Selection of a crystal with a given Young's modulus from a set of crystals that contain phosphorus

Calculations with r2SCAN+D3(BJ)-ATM in the unnamed code are used to find, among 8 crystals that contain phosphorus, a crystal whose Young's modulus equals 200.44 GPa to within 6.00 GPa. Only one candidate is calculated at a time. Earlier calculations provide the volume per atom of every candidate, as summarised in the table below.

| candidate | structure | volume per atom (Å³) |
|---|---|---|
| AlGa2As2P | P3m1 | 21.723 |
| TaPO4 | Cmcm | 10.865 |
| Al3As2P | Cmc2_1 | 21.843 |
| In3AsP2 | Imm2 | 26.338 |
| GaBPN | P3m1 | 11.699 |
| InBPN | P3m1 | 13.768 |
| Ga3Sb2P | I-4m2 | 25.450 |
| SrHgPI | Pmm2 | 33.860 |

In earlier results for crystals that contain phosphorus, the volume per atom and the Young's modulus mostly change in opposite directions. This relation, limited to crystals that contain phosphorus, served as a guide in the search. The first candidate is GaBPN, for which a Young's modulus of 310.68 GPa is obtained. Since the value is too high, the search moves to a larger volume per atom. For AlGa2As2P, with 21.723 Å³, 123.81 GPa is obtained. This result is too low, so a crystal with a smaller volume per atom is taken next: InBPN, with a volume per atom of 13.768 Å³. It gives 201.89 GPa. This crystal is thus the one sought, and no further candidates were calculated. In total, three runs were made.